We set out to find which shear strain between [001] and [110] gives LaAlO3 (cubic perovskite) a minimum direct gap of 3.42 eV, within 0.01 eV, by calculating with WC in SIESTA. Only certain settings are open to the calculations here, namely 0, +1.12, +2.25 and +3.38 %.

The first run, at 0 %, gives 3.55 eV.

The search began at an extreme setting, and the result came out too high. That leaves settings on one side only. Trying +1.12 % next gives 3.50 eV.

If the last two results are joined by a straight line, the target lies at about +2.9 %. The nearest setting available, +3.38 %, gives 3.38 eV.

A straight line through the last two runs reaches the target at about +2.6 %. The nearest available setting is +2.25 %, which gives 3.44 eV.

The target of 3.42 eV falls in the gap between two neighbouring settings, +2.25 % and +3.38 %, and neither result is within the tolerance. The search therefore stops with +2.25 % as the closest, at 3.44 eV. Drawing a straight line between the two results suggests the target would be met at about +2.6 %.